The question addressed here is at which biaxial strain in the (11-20) plane the minimum direct gap of LaCuO2 (R-3m) reaches 2.64 eV, within 0.01 eV. It is answered by r2SCAN calculations in the unnamed code. The set of settings at which runs are possible is limited to -3, -1.5, 0, +1.5 and +3 %.

The first run, at +1.5 %, gives 2.78 eV.

This exceeds the target. To establish which way the value changes, a second run is made at -1.5 %, with the result 2.64 eV.

The result is within the tolerance, so the search is complete after two runs.